Search over 9 point defects in crystals that contain aluminium for a maximum gap near the Fermi level of 3.074 eV, within 0.090 eV. Method: PBE. Program: Quantum ESPRESSO. One candidate per run.

Distance to the site's neighbours for each candidate, from earlier calculations:

| candidate | crystal structure | defect | mean distance to neighbours (Å) |
|---|---|---|---|
| AlCuTe2 | I-42d | Zn-doped, cell of 32 atoms | 2.6659 |
| GaAlN2 | P3m1 | Pb-doped, cell of 36 atoms | 2.2560 |
| AlP | zinc blende | Zn-doped, cell of 54 atoms | 2.3869 |
| LiAlO2 | R-3m | 25% Cd, +1% biaxial strain in the (0001) plane | 2.1196 |
| Al4Sb3P | P-43m | Te-doped, cell of 32 atoms | 2.7605 |
| ScAlN2 | C2/m | 11.1% Cd, +1% biaxial strain in the (11-20) plane | 2.2798 |
| GaAlP2 | Cm | 25% Zn | 2.3727 |
| AlBN2 | – | O-doped, sheet, cell of 32 atoms | 1.7032 |
| CdAl2O4 | spinel | Ga-doped, cell of 56 atoms | 1.9190 |

For point defects in crystals that contain aluminium, earlier results indicate that the maximum gap near the Fermi level is mostly smaller where the distance to the site's neighbours is larger. The search uses this to decide which candidate to try.

First candidate: ScAlN2 with 11.1% Cd, with 0.967 eV. Too low. Next is a crystal with a smaller distance to the site's neighbours, O-doped AlBN2 at 1.7032 Å. Result: 3.104 eV. This is the one that was looked for, with the target of 3.074 eV met.